### Tuning the density of BaCrSb2 (I4/mmm) by strain along [100] under uniaxial stress

Goal: a density of 5.754 g/cm³ (within 0.005 g/cm³) for BaCrSb2 (I4/mmm), reached by changing the strain along [100] under uniaxial stress. Calculations were done with MACE-MPA-0 in MACE 0.3.16. Only the settings -1.2, 0, +1.2 and +2.4 % were available for the runs.

At 0 %, the first calculation gave 5.786 g/cm³.

Because stretching a crystal usually lowers its density and the last result was too high, the next setting followed directly: +2.4 %. Its run gave 5.721 g/cm³.

Following a straight line through the last two points, the target should be reached near +1.2 %. We used +1.2 %, the nearest available setting, and obtained 5.754 g/cm³.

The value was within the tolerance, so we stopped after three runs.